Here 10 crystals that contain platinum are checked one at a time for a c-axis Drude plasma energy of 4.8 eV, to within 0.2 eV, using r2SCAN in VASP 6.6.1. Here is the Fermi velocity of each candidate, from earlier calculations.

```
candidate         mean Fermi velocity (×10⁵ m/s)
TiCuPtW (P4mm)                             2.232
Cu2AgPt (I4/mmm)                           9.339
Cu2Pt (I4/mmm)                             8.481
TaPt2 (I4/mmm)                             5.529
PdPt (P4/mmm)                              3.404
PtIr (R-3m)                                5.004
Pt2Mo (I4/mmm)                             2.408
AlCuPt2 (I4/mmm)                          10.090
PtRu (WC type)                             3.650
Ti2AlPt (P3m1)                             2.706
```

The choice is guided by earlier results for crystals that contain platinum. There, crystals with a higher Fermi velocity mostly had a higher c-axis Drude plasma energy.

Candidate one is Cu2AgPt, which gives 7.2 eV. The last result sits above the target. Next comes TaPt2, with its lower Fermi velocity of 5.529 ×10⁵ m/s, and it gives 4.4 eV. That is below the target. A crystal with a higher Fermi velocity should help, so Cu2Pt (8.481 ×10⁵ m/s) is next, giving 6.8 eV. After three runs, nothing fits. Judging from the results and the search rule, the Fermi velocity we need should lie between 5.529 ×10⁵ m/s and 8.481 ×10⁵ m/s, and no candidate left to try has a value there. Nearest was TaPt2, with 4.4 eV.